### Choosing the biaxial strain in the (0001) plane for a set volume per atom in GeBi2Te4 (R3m)

At which biaxial strain in the (0001) plane does the volume per atom of GeBi2Te4 (R3m) reach 33.2 Å³, within 0.1 Å³? Calculations with rVV10 in the unnamed code answer this. Results can be obtained at -3, -1.5, 0, +1.5 and +3 % only.

The first run, at 0 %, gives 34.1 Å³. So far the value is too high. It is known that stretching a crystal usually gives it more volume. This points to -1.5 % as the next setting. The result is 33.7 Å³.

Joined by a straight line, the last two runs reach the target at about -3.4 %. So the next run is at -3 %, the nearest setting available. It gives 33.2 Å³. With 33.2 Å³ at -3 %, the target of 33.2 Å³ is met.